Our aim was to locate the biaxial strain in the (100) plane at which Mg2AlCuSe4 (I-42m) has a maximum zone-centre phonon frequency without LO shift of 359.3 cm⁻¹, allowing a deviation of 0.8 cm⁻¹, and we did this through a series of SOGGA calculations in VASP 6.6.1. The set of settings we were able to run comprises -3, -1.5, 0, +1.5 and +3 % and nothing else.

At 0 %, the first calculation returned 346.8 cm⁻¹. Since the value was below the target and one run alone gave no indication of direction, we tried +3 % next and obtained 343.6 cm⁻¹. That step was in the wrong direction, and turning to the other side at -3 % gave 359.2 cm⁻¹. The result matches the target of 359.3 cm⁻¹ within the tolerance, and with three runs made the search was finished.